Using r2SCAN in the unnamed plane-wave code, we will calculate the transverse speed of sound of 15 crystals of space group P3m1 that contain arsenic one by one until we find one at 2.22 km/s, allowing a deviation of 0.05 km/s.

The mean atomic mass of each candidate is already known, as listed in the table below.

| candidate | mean atomic mass (u) |
|---|---|
| Ga2AsP | 61.34 |
| Al3As2P | 43.63 |
| In4SbAs2P | 95.23 |
| Al4SbAs2P | 51.31 |
| AlGaBAs3 | 55.38 |
| GaIn2As3 | 87.35 |
| Al2SbAs | 62.66 |
| AlInAsP | 61.92 |
| AlIn3As3N | 76.28 |
| Ga6Sb3As2P | 80.37 |
| Al2GaAs2P | 50.75 |
| Ga3InAs4 | 77.96 |
| Al2InBiAs2 | 87.93 |
| Al2GaBiAs2 | 80.42 |
| Al2BiAs | 84.47 |

Earlier results for crystals of space group P3m1 that contain arsenic show that those with a higher mean atomic mass mostly have a lower transverse speed of sound. We can use this to guide the choice. First on the list is AlIn3As3N, which gives a transverse speed of sound of 2.40 km/s. Because the result is too high, we choose Al2GaBiAs2, whose mean atomic mass of 80.42 u is higher. Its result is 2.62 km/s. Contrary to expectation, Al2GaBiAs2 moved the result away from the target. The mean atomic mass alone does not decide the outcome, and the search goes on. Because the result is too high, we choose In4SbAs2P, whose mean atomic mass of 95.23 u is higher. Its result is 2.21 km/s. That value is close enough to the target of 2.22 km/s, and this crystal is the one the search was after. It took three runs.